**Selecting from crystals of four elements by maximum zone-centre phonon frequency without LO shift**

Target: a maximum zone-centre phonon frequency without LO shift of 807 cm⁻¹, tolerance 20 cm⁻¹, among 10 crystals of four elements. The calculations use MACE-MPA-0 in MACE and treat one candidate at a time.

For every candidate, the mean atomic mass is known in advance:

| candidate | structure | mean atomic mass (u) |
|---|---|---|
| Zr3Ti4VSi8 | Pmm2 | 46.3 |
| MnHg5Te4Se2 | Cm | 143.9 |
| ScPb2AsO6 | Fm-3m | 63.0 |
| CrMoTeO9 | Amm2 | 35.0 |
| Ca2LaTaO6 | I4/m | 49.6 |
| Mg2In2HgPb | Pm | 114.3 |
| Li6BrClO2 | P4/mmm | 18.9 |
| BaGe2PbO6 | Fm-3m | 58.6 |
| ZnPb2Se2S | I-4m2 | 111.6 |
| YSc3InN5 | Imm2 | 40.9 |

Earlier results on crystals of four elements guide the selection. Where the mean atomic mass is higher, the maximum zone-centre phonon frequency without LO shift is mostly lower. The first calculation treats BaGe2PbO6 and yields 624 cm⁻¹. The value is too low. Next comes CrMoTeO9, with a lower mean atomic mass of 35.0 u, and it gives 822 cm⁻¹. The value falls within the tolerance, which makes this the crystal the search looks for.